Finding the pressure at which GaBN2 (R3m) reaches a target band gap

We look for the pressure that brings the band gap of GaBN2 (R3m) to 2.640 eV (tolerance 0.006 eV), using PBEsol in Quantum ESPRESSO. Runs are possible only at 0, 5, 10 and 20 GPa.

The first run, at 0 GPa, gives 2.768 eV.

The opening run takes an extreme setting. Its value comes out too high, so only the settings on one side stay in play. Next is 10 GPa, which gives 2.705 eV.

A straight line through the last two runs reaches the target near 20.3 GPa. The nearest available setting is 20 GPa, which gives 2.639 eV.

The setting 20 GPa meets the target with 2.639 eV.